The aim was to find the pressure for which the mean nearest-neighbour distance of CaZrPd2Pb (Cmmm) equals 2.7960 Å to within 0.0020 Å. To this end, PBEsol calculations were run with Quantum ESPRESSO. Only the settings 0, 1, 2 and 3 GPa can be used for the runs.

The first run, at 2 GPa, gave 2.7822 Å. So far the result is too low. It is known that pressure usually brings the atoms closer together. Accordingly, 0 GPa is chosen as the next setting, and 2.7991 Å is obtained.

Since the target is bracketed by the runs at 0 GPa and 2 GPa, 1 GPa was chosen as an intermediate setting. It yielded 2.7903 Å. No setting reaches the target within the tolerance. The target of 2.7960 Å lies between the results for the neighbouring settings 0 GPa and 1 GPa, but neither result is close enough. The closest is obtained with 0 GPa, at 2.7991 Å. A straight line between the two results reaches the target at about 0.4 GPa.